Picking out one of the crystals that contain phosphorus by its minimum direct gap

Here we search 14 crystals that contain phosphorus for one whose minimum direct gap comes to 1.133 eV within 0.200 eV. Calculations with DD-RSH-CAM in VASP are run for one candidate at a time. Keep in mind that a different method, r2SCAN, was used to relax the crystal structures before these calculations were done. The mean atomic mass is already known for every candidate and is listed in the table below.

```json
[
  {"candidate": "MgPbAsP", "structure": "I2_12_12_1", "mean atomic mass (u)": 84.4},
  {"candidate": "Mg2PN3", "structure": "Cmc2_1", "mean atomic mass (u)": 20.3},
  {"candidate": "Ga4AsP3", "structure": "R3m", "mean atomic mass (u)": 55.8},
  {"candidate": "Al2In3P5", "structure": "I-4m2", "mean atomic mass (u)": 55.3},
  {"candidate": "Al3Ga3AsP5", "structure": "P3m1", "mean atomic mass (u)": 43.3},
  {"candidate": "CuAu2PS4", "structure": "I-4", "mean atomic mass (u)": 77.1},
  {"candidate": "B4AsP3", "structure": "R3m", "mean atomic mass (u)": 26.4},
  {"candidate": "InP", "structure": "zinc blende", "mean atomic mass (u)": 72.9},
  {"candidate": "Ge2PN3", "structure": "P2_1", "mean atomic mass (u)": 36.4},
  {"candidate": "B5As4P", "structure": "R3m", "mean atomic mass (u)": 38.5},
  {"candidate": "BaMg2P2", "structure": "P-3m1", "mean atomic mass (u)": 49.6},
  {"candidate": "Al2GaP2N", "structure": "Imm2", "mean atomic mass (u)": 33.3},
  {"candidate": "BaHfP2O8", "structure": "P-3m1", "mean atomic mass (u)": 42.1},
  {"candidate": "MgGeAsP", "structure": "I2_12_12_1", "mean atomic mass (u)": 50.7}
]
```

To choose among the candidates, we relied on a trend seen in earlier results for crystals that contain phosphorus: a higher mean atomic mass mostly goes with a smaller minimum direct gap. The first candidate is Al2In3P5, and its minimum direct gap comes out as 2.247 eV. Since we are above the target, we look for a higher mean atomic mass. For InP it is 72.9 u, and the result is 1.191 eV. With this result the crystal meets the requirement, and the search stops.